**How the share of Mg replaced by Ca was adjusted to set the density of MgTe2 (Pa-3)**

Our goal was a density of 4.88 g/cm³, within 0.04 g/cm³, for MgTe2 (Pa-3). The question was which share of Mg replaced by Ca gave this, and we found out by calculation with r2SCAN in VASP. We restricted ourselves to 0, 25, 50, 75 and 100 %, because no calculations could be carried out at any other setting.

As a starting point we chose 0 %. The result was 5.24 g/cm³. We had started at one end of the range, and the result there was already too high. Because no setting lay further out on that side, the search could only continue in the other direction. The next run used 25 % and returned 5.04 g/cm³. We drew a straight line through the last two results. It crossed the target at about 45 %, so we ran the nearest available setting, 50 %, and got 4.86 g/cm³. The value lay within the tolerance, and the search was complete after three runs.